**Screening of crystals of space group I-4 for a target elastic constant C13**

The aim of this search is to identify, among 12 crystals of space group I-4, one whose elastic constant C13 equals 151.9 GPa to within 4.0 GPa. Each candidate was calculated individually with SevenNet 0.13.0 at the SevenNet-0 level. The table below gives the formation energy of each candidate, taken from earlier calculations.

| candidate | formation energy (eV/atom) |
|---|---|
| ZrHfGe2O8 | -2.5902 |
| SiGeO4 | -2.2425 |
| MgAg2SiS4 | -0.6501 |
| HfSi2SnO8 | -2.5991 |
| Mg2SiSnP4 | -0.3790 |
| AlIn4As5 | -0.2848 |
| Mg2SiSnN4 | -0.7724 |
| AlIn4Sb5 | -0.1283 |
| Mg2SiSnSb4 | -0.0996 |
| HfNbSi2O8 | -2.8208 |
| Mg2SiSnAs4 | -0.3167 |
| YTaGe2O8 | -2.4154 |

Previous results for crystals of space group I-4 show a general tendency for the elastic constant C13 to be lower when the formation energy is higher, and candidates were chosen with this in mind. The first calculation, for SiGeO4, yields an elastic constant C13 of 19.2 GPa. Being below the target, this result points to a lower formation energy. HfNbSi2O8, with -2.8208 eV/atom, was therefore calculated next and gives 149.1 GPa. The search thus ends with this crystal, whose value agrees with the target of 151.9 GPa within the tolerance.